This search goes through 10 crystals that contain nitrogen to find one with a band gap of 2.136 eV within 0.200 eV. The calculations use HSEsol in VASP, one crystal at a time. These calculations start from structures that had previously been relaxed with PBE.

For all candidates, the mean atomic mass is known in advance. The values are as follows.

| candidate | structure | mean atomic mass (u) |
|---|---|---|
| YInN2 | P3m1 | 57.94 |
| GaIn3N4 | P-43m | 58.78 |
| AlN | wurtzite | 20.49 |
| AlIn3N4 | P-43m | 53.43 |
| Si3N4 | P31c | 20.04 |
| Sc2AlInN4 | Cmmm | 35.97 |
| Al2PN | P-4m2 | 24.74 |
| Sc3GaN4 | P-6m2 | 32.58 |
| Y2ScInN4 | I-4m2 | 49.20 |
| AlIn5P2N4 | Cm | 59.92 |

Since earlier results for crystals that contain nitrogen show that a higher mean atomic mass mostly goes with a smaller band gap, the mean atomic mass serves as a guide in this search.

For Y2ScInN4, the first crystal calculated, the result is 1.739 eV.

The result lies below the target. We therefore move to a lower mean atomic mass and calculate Sc2AlInN4 (35.97 u), which yields 2.010 eV.

This crystal is the one sought, and the search ends with two runs in total.